The search covers 12 crystals that contain carbon, looking for a mean nearest-neighbour distance of 1.98 Å give or take 0.01 Å. Each candidate is calculated in turn, with SevenNet-0 in SevenNet. Known in advance for every candidate is its mean atomic mass, given here.

```
candidate    structure  mean atomic mass (u)
Zr4Hf2P5C         P3m1                 74.06
Ti3Ta4C7            Cm                 67.96
TiNb2C3          P-3m1                 44.95
Ti2VCN2          P-3m1                 31.12
NbAlC           P4/nmm                 43.97
MoC        zinc blende                 53.98
Ti8C5             R-3m                 34.08
LaCBrN2         P2_1/m                 51.77
Li2GaBC2         P-6m2                 19.74
Si3C5             P3m1                 18.04
Si2GeC          Pmn2_1                 35.20
ZrTa2C3         I4/mmm                 81.53
```

In earlier results for crystals that contain carbon, the mean nearest-neighbour distance was mostly larger where the mean atomic mass was higher. This rule, limited to crystals that contain carbon, informs the selection. The search starts with Ti3Ta4C7, whose mean nearest-neighbour distance comes out at 2.18 Å. Too high. The next candidate should have a lower mean atomic mass, so TiNb2C3 (44.95 u) is tried. It gives 2.22 Å. For TiNb2C3, the result moved away from the target rather than towards it. Mean atomic mass is therefore not the whole story. The search continues. Since the value is too high, Li2GaBC2 is chosen for its lower mean atomic mass of 19.74 u. Its result is 1.98 Å. This is the crystal that was looked for, so the search ends here.